Among 8 crystals of two elements, one with a longitudinal speed of sound of 4.3 km/s within 0.1 km/s is sought. r2SCAN calculations in GPAW 26.7.0 treat one candidate at a time.

Candidates listed with their known mean atomic mass:

```
candidate    structure  mean atomic mass (u)
GeS2             I-42d                 45.58
Au2Bi      cubic Laves                200.97
GeSn          wurtzite                 95.67
NbAs2           I4/mmm                 80.92
LaAl2      cubic Laves                 64.29
RbAu         CsCl type                141.22
PtS          rock salt                113.57
BP         zinc blende                 20.89
```

Within crystals of two elements, earlier data link a higher mean atomic mass with a lower longitudinal speed of sound in most cases. This guides the choice, and the rule is not applied beyond crystals of two elements. First candidate: Au2Bi, giving 3.0 km/s. The next candidate, RbAu, has a lower mean atomic mass of 141.22 u and gives 2.0 km/s. RbAu does not follow the rule of thumb, and the mean atomic mass evidently is not all that matters. The search goes on. The next candidate, GeSn, has a lower mean atomic mass of 95.67 u and gives 4.3 km/s. The search stops here, since this crystal meets the target. Total: three runs.